This section describes a search among 14 crystals that contain tantalum for one whose formation energy equals −1.4344 eV/atom, within 0.1000 eV/atom. Each candidate is calculated individually with r2SCAN in VASP. For all candidates, the mean nearest-neighbour distance has already been calculated. The values are collected below.

```
candidate   structure  mean nearest-neighbour distance (Å)
ZrTa2NiSi4         Pm                                2.413
K3TaO8          I-42m                                1.847
ZrTa4N5         P-6m2                                2.226
BaCaScTaO6      F-43m                                2.174
TaAlW5Mo          R3m                                2.716
TiTaNbN3         Amm2                                2.195
LuTaSiGeO8      I-4m2                                1.765
TaNb3As4           Cm                                2.620
Sc2TaNbO8        Immm                                1.996
Sr2TaSnO6      P4/mmm                                2.183
TaNbO5           Immm                                1.931
Ti2TaVSi4        Pmmm                                2.541
HfTaSi3Ge          Cm                                2.547
Ta2NbGe3        P-3m1                                2.614
```

Previous calculations on crystals that contain tantalum show a tendency for the formation energy to be higher when the mean nearest-neighbour distance is larger. This tendency informs the choice of the next candidate.

K3TaO8 is taken as the first candidate. The calculated formation energy is −1.6037 eV/atom. The value lies below the target. The search therefore moves to TaNbO5, whose mean nearest-neighbour distance of 1.931 Å is larger, and obtains −3.0123 eV/atom. The calculation for TaNbO5 moves the result away from the target. Since this contradicts the rule of thumb, the mean nearest-neighbour distance cannot be the only relevant factor. The search proceeds with the remaining candidates. Since the result falls short of the target, the next candidate should have a larger mean nearest-neighbour distance. ZrTa4N5, at 2.226 Å, is selected and yields −1.3823 eV/atom. ZrTa4N5 meets the target with −1.3823 eV/atom, after three runs.